**The effective electron mass across crystals of three elements and the search for a desired value**

To identify, among 11 crystals of three elements, a crystal with an effective electron mass of 2.1 mₑ to within 0.1 mₑ, r2SCAN+D3(BJ) calculations in the unnamed code are carried out for one candidate after another. All structures had been relaxed beforehand at the PBE+D3(BJ) level.

The band gap of every candidate is already known from previous calculations. The values are as follows.

| candidate | band gap (eV) |
|---|---|
| Ga3Te2Se (Cm) | 1.100 |
| AuBiBr4 (Cmmm) | 0.775 |
| Hf5Se3S7 (P3m1) | 0.381 |
| GaIn3Se4 (P3m1) | 0.672 |
| BiSbS3 (C2/m) | 0.439 |
| Sc2H3Br3 (R32) | 2.241 |
| Sn5Se3S7 (P3m1) | 0.728 |
| AuBiCl4 (Cmmm) | 1.164 |
| Sc2Br3F3 (R3) | 3.427 |
| BiAsF10 (P4/m) | 2.940 |
| In2TeSe (R3m) | 0.421 |

Among crystals of three elements, a larger band gap has generally gone together with a larger effective electron mass in earlier results. The search makes use of this. The calculation for Hf5Se3S7, the first candidate, yields 0.5 mₑ. To raise the result, a candidate with a larger band gap is needed, and Sc2H3Br3 (2.241 eV) is calculated next, giving 0.9 mₑ. The next candidate, Sc2Br3F3, has a larger band gap, namely 3.427 eV, since the last result was too low. Its value is 3.0 mₑ. On a linear estimate from the last two results, the target corresponds to a band gap of roughly 2.919 eV. The closest remaining candidate is BiAsF10, at 2.940 eV, which yields 1.3 mₑ. After four runs, the search ends without a match. The rule that guided it, together with the values obtained, points to a band gap between 2.940 eV and 3.427 eV for a target of 2.1 mₑ, but no candidate left untried lies in that range. Of the crystals computed, BiAsF10 came closest, with 1.3 mₑ.